**A search over the strain along [010] under uniaxial stress for a chosen volume per atom of Zr3Hf4Sn (Pmm2)**

At which strain along [010] under uniaxial stress does the volume per atom of Zr3Hf4Sn (Pmm2) reach 22.61 Å³, within 0.01 Å³? We answer this with a series of PBE calculations in SIESTA 5.4.2. Because the runs could be performed only at -1.5, -1, -0.5 and 0 %, the search for the wanted value is restricted to these settings.

Starting at -0.5 %, the calculation returns 22.70 Å³. The value so far was too high. Because stretching a crystal usually gives it more volume, the next run used -1 %, which gave 22.65 Å³. From the last two runs, a linear estimate puts the target at roughly -1.40 %. At -1.5 %, the closest setting available, the result is 22.61 Å³. This meets the target of 22.61 Å³ within the tolerance, and the search stops.